The question here is which share of Te replaced by Se brings the mean nearest-neighbour distance of CdTe (zinc blende) to 2.641 Å within 0.008 Å, and we address it with revPBE+D3(BJ) in CP2K 2026.2. Only the settings 0, 25, 50, 75 and 100 % were available for the calculations, and any answer must be drawn from them.

The first run, at 25 %, gives 2.720 Å. This is too high, and a single run does not show which way to go, so a second run is made at 75 %. It gives 2.670 Å.

The previous step moved toward the target without reaching it, so we continue to 100 %, which yields 2.641 Å. The result falls within the tolerance, which ends the search after three runs.